**Matching a required maximum zone-centre phonon frequency without LO shift across crystals that contain indium**

Which of the 11 crystals that contain indium has a maximum zone-centre phonon frequency without LO shift of 338.1 cm⁻¹, within 20.0 cm⁻¹? To answer this, candidates were calculated one after another with MACE-MPA-0 in MACE 0.3.16.

The table below gives the bulk modulus of every candidate as known from previous calculations.

```
candidate              bulk modulus (GPa)
ZnGaIn3CdO8 (R3m)                   132.5
AlGaIn4N6 (Cm)                      128.5
Ga3In2Sb5 (R3m)                      45.2
AlIn3O6 (R3)                        165.1
GaIn5SbAs5 (Cm)                      49.9
InNiSb (half-Heusler)                72.3
ScIn2Cu3O6 (P-3m1)                  117.1
Al3Ga3In2N8 (Pm)                    157.8
AlInS3 (R32)                         82.7
GaInBSb3 (Cm)                        54.1
AlInAs2 (R3m)                        62.4
```

Earlier data for crystals that contain indium suggest that the bulk modulus and the maximum zone-centre phonon frequency without LO shift vary together: where the bulk modulus is higher, the maximum zone-centre phonon frequency without LO shift is mostly higher as well. The choice of candidates followed this pattern. The first candidate, Ga3In2Sb5, gave a maximum zone-centre phonon frequency without LO shift of 194.6 cm⁻¹. With the result below the target, the search moved to InNiSb, whose bulk modulus is higher at 72.3 GPa, and obtained 149.4 cm⁻¹. Contrary to the rule of thumb, the value for InNiSb lies further from the target, so the bulk modulus is not all that matters. The search was continued. Since the value was too low, ScIn2Cu3O6 was calculated next, its bulk modulus of 117.1 GPa being higher. The result was 675.2 cm⁻¹. Fitting a straight line to the last two results suggests a bulk modulus of roughly 88.4 GPa. AlInS3, at 82.7 GPa, is the closest of the candidates left and gave 337.5 cm⁻¹. This crystal thus satisfies the target of 338.1 cm⁻¹ and concludes the search.